Here's a search for the biaxial strain in its plane at which In2TeSe (single layer) has a mean nearest-neighbour distance of 2.6982 Å (tolerance 0.0010 Å). All runs are LDA, done in CP2K. We can only run at -1, 0, +1 and +2 %, which means the closest match among those is the best we can report.

I started at 0 % and got 2.7058 Å. The value so far is too high. Since stretching a crystal usually moves its atoms apart, the next setting to try is −1 %, which gave 2.6980 Å. Good enough, as it's inside the tolerance, and the search ends there. For exactly 2.6982 Å, interpolation between runs gives a setting of about −0.97 %.